Runs at different values of the biaxial strain in the (100) plane were performed with PET-OMAD-S in UPET in order to bring the strain normal to the plane of Al8Cu4AgIr3 (Cm) to 0.42 %, within 0.08 %. Runs are possible at -1, -0.5, +0.5 and +1 % only, and no other settings were considered.

The first calculation, at +1 %, gives −0.73 %. The last value was found to be too low. This points to the side of +0.5 %, because a crystal that is stretched in a plane usually gets thinner across it, and a value of −0.38 % was obtained with that setting. Assuming a linear dependence between the last two points, the target would be reached at about −0.64 %. At −0.5 %, the nearest setting available, 0.42 % is obtained. This is within the tolerance of the target, 0.42 %, and the search was ended after three runs.

In the following table, every run described above is reported in the order of execution.

```
strain (%),normal strain (%)
1,-0.73
0.5,-0.38
-0.5,0.42
```